Our goal is to find, among 15 crystals that contain indium, a crystal with a shear modulus of 14 GPa, to within 2 GPa. The shear modulus is calculated with MACE-MPA-0 in MACE, one candidate at a time. From earlier calculations, we already know the formation energy of each candidate:

| candidate | formation energy (eV/atom) |
|---|---|
| MnIn2AgSeS3 (Cm) | -0.45 |
| ZnInCdNi (P4mm) | 0.06 |
| Li2GaInO4 (C2/m) | -1.95 |
| In2CuSn2 (C2/c) | 0.01 |
| Al3In2Sb4As (Imm2) | -0.17 |
| AlGaInSb3 (Pmn2_1) | -0.14 |
| Sc2AlIn2N5 (C2/m) | -0.85 |
| La2GaInNi8 (P-6m2) | -0.33 |
| La2GaInO6 (R3) | -2.62 |
| InCuSeS (Pmm2) | -0.47 |
| Li2GaInS4 (I-4) | -1.00 |
| Sc2GaInS6 (R3) | -1.16 |
| GaInSbAs (Pmm2) | -0.19 |
| Al2In3P5 (Imm2) | -0.39 |
| AlIn2Sb2P (I-4m2) | -0.15 |

Among crystals that contain indium, earlier results show that a higher formation energy mostly comes with a lower shear modulus. This guides which candidate we try next. Starting with Al3In2Sb4As, the shear modulus is 22 GPa. The result exceeds the target. The next choice, ZnInCdNi, has a higher formation energy of 0.06 eV/atom and gives 13 GPa. That matches the target of 14 GPa, and we can stop after two runs.